**Selecting by electron affinity among films with (11-20) faces**

I sought, among 13 films with (11-20) faces, a crystal with an electron affinity of 3.213 eV within 0.090 eV. The electron affinity was computed with HSE06 in VASP, one candidate at a time. The crystal structures used here had previously been relaxed with PBEsol. The table below gives the band gap for each candidate, as obtained in earlier calculations.

| candidate | crystal structure | film | band gap (eV) |
|---|---|---|---|
| Li2BrCl(11-20) | P3m1 | 12.0 Å | 6.498 |
| Cd2AsBr(11-20) | P3m1 | 4.4 Å | 2.681 |
| SiGe3(11-20) | P3m1 | 11.9 Å, H-capped | 1.546 |
| Zn2CdSe2S(11-20) | P3m1 | 10.1 Å | 2.789 |
| Pb2SeS(11-20) | P3m1 | 6.3 Å | 0.980 |
| NaBiS2(11-20) | R-3m | 16.1 Å | 2.212 |
| CsRbSnF6(11-20) | P3m1 | 6.2 Å | 7.549 |
| Si3Sn(11-20) | P3m1 | 8.0 Å, H-capped | 2.211 |
| Ca6Zn4S5F10(11-20) | – | 10 Å, Zn at the surface | 3.817 |
| Al5Sb3As2(11-20) | – | 11 Å, As at the surface | 1.850 |
| ScAlN2(11-20) | P3m1 | 10.0 Å | 3.206 |
| YCuO2(11-20) | R-3m | 7.0 Å | 3.294 |
| Al2SbAs(11-20) | R3m | 10.5 Å | 1.051 |

To choose among the candidates, I rely on a trend seen in earlier results for films with (11-20) faces: where the band gap is larger, the electron affinity is mostly smaller. For ScAlN2(11-20), the first candidate, I obtain 1.735 eV. Since the value falls short of the target, the next candidate should have a smaller band gap. I chose Pb2SeS(11-20) (0.980 eV) and obtained 3.939 eV. From the last two results, a linear estimate gives a band gap of about 1.713 eV for the target. The candidate left with the closest band gap is Al5Sb3As2(11-20) (1.850 eV), and it gives 3.802 eV. Since the value exceeds the target, the next candidate should have a larger band gap. I chose Cd2AsBr(11-20) (2.681 eV) and obtained 3.282 eV. That matches the target of 3.213 eV, and the search among the crystals is complete.